## Screening crystals that contain gallium to match a target transverse speed of sound

In this example we had 15 crystals that contain gallium and wanted to find one with a transverse speed of sound of 2.48 km/s, within 0.09 km/s. We calculated the transverse speed of sound with SevenNet-l3i5 in SevenNet 0.13.0, one candidate at a time.

Earlier calculations had given us the mean nearest-neighbour distance for each candidate. The table below lists them.

| candidate | mean nearest-neighbour distance (Å) |
|---|---|
| ScGaCu2O4 (P-3m1) | 1.906 |
| Al2Ga3InN6 (Pm) | 1.941 |
| MgGaInO4 (R3m) | 2.009 |
| Y2AlGaO6 (P-6m2) | 1.980 |
| AlGa3In2N6 (P3m1) | 1.981 |
| Lu2AlGaO6 (Cm) | 1.936 |
| AlGaIn2Sb4 (R3m) | 2.754 |
| AlGa3In2Sb6 (Cm) | 2.723 |
| Mg2ScGa3O8 (R-3m) | 2.015 |
| GaNi5As (P4/mmm) | 2.396 |
| AlGaCoPd (P4mm) | 2.531 |
| AlGa3Cu4O8 (C2/m) | 1.900 |
| Na3Ga2In3N6 (P-6) | 2.050 |
| Hf8AlGa3 (P422) | 2.787 |
| Mg2Al3GaO8 (R-3m) | 1.949 |

Our choice was guided by earlier results for crystals that contain gallium. In those, a larger mean nearest-neighbour distance had mostly come with a lower transverse speed of sound.

We began with ScGaCu2O4 and obtained a transverse speed of sound of 3.01 km/s. This was too high, so next we chose a crystal with a larger mean nearest-neighbour distance: Na3Ga2In3N6, whose mean nearest-neighbour distance is 2.050 Å. It gave 2.49 km/s. The value lay within the tolerance, so this crystal was the one, and the search was complete after two runs.